Using GPAW at the r2SCAN level, we search for the pressure at which the lattice parameter a of SrO (rock salt) equals 4.9190 Å within 0.0100 Å. The available runs are restricted to settings of 0, 5, 10 and 20 GPa.

A first calculation is made at 5 GPa, giving 5.0875 Å.

The value obtained so far is too high. Since pressure usually shortens the lattice parameters, the next run used 10 GPa, which gave 5.0204 Å.

A linear estimate based on the last two runs places the target near 17.6 GPa. The closest available setting is 20 GPa, which yields 4.9139 Å.

The value thus meets the target of 4.9190 Å within the stated tolerance, and the search ends here after three runs.